# Finding the thickness of a film with (110) faces at which CuInS2 (I-42d) reaches a target electron affinity

Sought: the thickness of a film with (110) faces that brings the electron affinity of CuInS2 (I-42d) to 4.431 eV, within 0.020 eV. Each run uses PBE in Quantum ESPRESSO. Runs are restricted to 3.9, 5.9, 7.9 and 9.9 Å, and the search is confined to these settings.

Starting at 3.9 Å, the result is 4.054 eV.

Since the first run already used an end setting and fell short, the remaining candidates all lie on one side of it. Of these, 7.9 Å was tried next and gave 4.433 eV. Since the result is within the tolerance, the search ends.